A crystal with a minimum direct gap of 1.17 eV within 0.08 eV is sought among 15 sheets that contain tin. The calculations, performed one candidate at a time, employ rev-vdW-DF2 in VASP.

Previously calculated values of the mean nearest-neighbour distance are available for all candidates and are reported in the table that follows.

| candidate | form | mean nearest-neighbour distance (Å) |
|---|---|---|
| HgSnSe2 | single layer | 2.7012 |
| InSnSbTe4 | single layer | 3.0362 |
| SnO | 5 layers | 2.2451 |
| BaSnPCl | single layer | 2.9018 |
| ZrSn2S6 | single layer | 2.5736 |
| GeSn2Se6 | single layer | 2.6542 |
| CdSnCl4 | single layer | 2.6984 |
| SnPbTe2 | 2 layers | 2.9788 |
| NbSn2BiO6 | 2 layers | 2.0761 |
| SnO2 | 5 layers | 2.1164 |
| Ge6Sn2Se5S3 | single layer | 2.5325 |
| GeSn2Se3S3 | 2 layers | 2.5693 |
| CdSnSeS | 2 layers | 2.6185 |
| SnPbO2 | 3 layers | 2.2776 |
| HfSn2S6 | 2 layers | 2.5682 |

As earlier results for sheets that contain tin show, candidates whose mean nearest-neighbour distance is larger usually have a minimum direct gap that is smaller. The search is steered by this trend. The initial candidate, HgSnSe2, returns a minimum direct gap of 0.36 eV. The value lies below the target. The next candidate, Ge6Sn2Se5S3, has a smaller mean nearest-neighbour distance of 2.5325 Å and gives 1.17 eV. This identifies the crystal sought, and no further candidates need to be examined.